# On the choice of biaxial strain in the (0001) plane that gives Si3Ge6SnPb2 (P31m) a desired mean nearest-neighbour distance

For Si3Ge6SnPb2 (P31m), the aim is to find the biaxial strain in the (0001) plane at which the mean nearest-neighbour distance comes to 2.495 Å within 0.001 Å. Calculations with PBEsol, carried out in the unnamed code, settle the matter. Runs are possible at no settings other than -2.4, -1.6, -0.8 and 0 %, so the question can be answered only to within the spacing of this set.

Starting at 0 %, one obtains 2.512 Å.

It is known that stretching a crystal usually moves its atoms apart. With the current value too high, this fixes the side on which the search must continue, and the run with −1.6 % returned 2.495 Å. That is close enough to 2.495 Å, so no further run is needed.